**Screening of crystals of two elements by electronic permittivity**

Target for this search: an electronic permittivity of 4.48, within 0.10, among 11 crystals of two elements. The candidates are calculated one by one with r2SCAN in the unnamed code. The structures used here are those obtained from a relaxation with PBE. The candidates and their band gap, as obtained in earlier calculations, are as follows.

| candidate | structure | band gap (eV) |
|---|---|---|
| CaH2 | Pnma | 3.50 |
| BN | wurtzite | 5.77 |
| RbAu | CsCl type | 0.71 |
| GaN | wurtzite | 2.12 |
| Si3N4 | P31c | 5.27 |
| SnF2 | P4_12_12 | 3.67 |
| HgSe | P3_221 | 1.45 |
| Ge3N4 | P31c | 2.40 |
| Si3N4 | I-43d | 4.65 |
| Si3N4 | P6_3/m | 4.90 |
| AlSb | zinc blende | 1.53 |

Earlier results for crystals of two elements show that those with a larger band gap mostly have a lower electronic permittivity. This trend guides the choice of candidates here.

The first calculation, for Si3N4 (P31c), yielded 4.05. As the value is too low, the search moved to a smaller band gap, choosing Si3N4 (P6_3/m) (4.90 eV). The calculation gave 4.04. Against expectation, Si3N4 (P6_3/m) gave a result further from the target. The band gap does not account for everything, and the search goes on. As the value is too low, the search moved to a smaller band gap, choosing Si3N4 (I-43d) (4.65 eV). The calculation gave 4.41. The result matches the target of 4.48, so this is the crystal that was looked for. The search took three runs.